Selection of a crystal with a given density from crystals of three elements

Among 16 crystals of three elements, one with a density of 9.8 g/cm³ ± 0.3 g/cm³ is to be found. PBEsol calculations in GPAW 26.7.0 are made for one candidate at a time.

Already available for all candidates is the mean atomic mass, as listed below.

| candidate | structure | mean atomic mass (u) |
|---|---|---|
| FeNiF4 | Cmmm | 31.8 |
| Li2ScAg2 | C2/m | 54.9 |
| Sn2Sb2Se5 | Cm | 97.3 |
| Lu2MgAl | Heusler | 100.3 |
| Nb2GaRh | Pmmm | 89.6 |
| Mn2ZnAu | P4/mmm | 93.1 |
| In2Pd9Sn | P-3m1 | 108.8 |
| Si3GeC2 | C222_1 | 30.2 |
| YAuSn | half-Heusler | 134.9 |
| FeRu2Pb | Heusler | 116.3 |
| MgPdTe4 | P2_1/c | 106.9 |
| AlCo2Cu2 | Imm2 | 54.4 |
| GaAlSb2 | P3m1 | 85.1 |
| Pb3Se2S | Immm | 135.3 |
| Cr2CoO4 | spinel | 32.4 |
| Ta4GaSe8 | F-43m | 109.6 |

Previous calculations on crystals of three elements mostly show a higher density for those with a higher mean atomic mass. The search was guided accordingly.

For Cr2CoO4, the first candidate, a density of 5.3 g/cm³ is calculated. The value lies below the target, and a candidate with a higher mean atomic mass is taken: Mn2ZnAu (93.1 u), which gives 10.8 g/cm³. The linear estimate from the last two results is a mean atomic mass of about 82.1 u. The remaining candidate nearest to that is GaAlSb2, at 85.1 u, and it gave 4.9 g/cm³. Fitting a straight line to the last two results gives a mean atomic mass of about 91.7 u. So Nb2GaRh is next, at 89.6 u. Its result is 9.6 g/cm³. Since the result lies within the tolerance of the target, the search among the crystals is ended here, after four runs.